For LaCd (CsCl type), I searched for the pressure that gives a mean nearest-neighbour distance of 3.331 Å, within 0.003 Å. The runs used PET-OMAD-S in UPET 0.3.1. At the moment the only settings I can compute are 0, 1, 2 and 3 GPa.

At 3 GPa, the first result is 3.290 Å.
The current value is too low. The relevant fact here is that pressure usually brings the atoms closer together. Following it, the next setting is 1 GPa. That run gives 3.330 Å.
This is close enough to 3.331 Å. The search ends after two runs.